We ask which of 9 films that contain potassium has a density of states near the Fermi level of 0.63 states/eV per atom, within 0.02 states/eV per atom. The density of states near the Fermi level is calculated with PBEsol in the unnamed code, one candidate at a time. For each candidate, the table below lists the mean nearest-neighbour distance obtained in earlier calculations.

```json
[
  {"candidate": "KMnCoAs2(100)", "crystal structure": "I-4m2", "film": "7.6 Å", "mean nearest-neighbour distance (Å)": 2.50},
  {"candidate": "KNi2Se2(100)", "crystal structure": "I4/mmm", "film": "3.9 Å", "mean nearest-neighbour distance (Å)": 2.44},
  {"candidate": "RbKSbCl6(111)", "crystal structure": "–", "film": "12 Å, K at the surface", "mean nearest-neighbour distance (Å)": 2.70},
  {"candidate": "KHg2(100)", "crystal structure": "Imma", "film": "7.6 Å", "mean nearest-neighbour distance (Å)": 3.17},
  {"candidate": "KFe2As2(101)", "crystal structure": "I4/mmm", "film": "3.6 Å", "mean nearest-neighbour distance (Å)": 2.50},
  {"candidate": "K2RhF6(10-10)", "crystal structure": "–", "film": "10 Å, K at the surface", "mean nearest-neighbour distance (Å)": 2.10},
  {"candidate": "CsKNF(100)", "crystal structure": "–", "film": "7 Å, K at the surface", "mean nearest-neighbour distance (Å)": 2.30},
  {"candidate": "Rb4K11Ba6Sb9(100)", "crystal structure": "–", "film": "9 Å, Rb at the surface", "mean nearest-neighbour distance (Å)": 3.50},
  {"candidate": "CsKRhF6(10-10)", "crystal structure": "–", "film": "10 Å, Cs at the surface", "mean nearest-neighbour distance (Å)": 2.12}
]
```

The choice of candidates is guided by earlier results for films that contain potassium, in which a larger mean nearest-neighbour distance usually came with a lower density of states near the Fermi level.

1. The first candidate is CsKRhF6(10-10), and its density of states near the Fermi level comes out as 0.82 states/eV per atom.
2. This is too high, so a crystal with a larger mean nearest-neighbour distance is chosen next: KFe2As2(101), with a mean nearest-neighbour distance of 2.50 Å. It gives 0.62 states/eV per atom.

At 0.62 states/eV per atom, KFe2As2(101) satisfies the target, so the search stops here.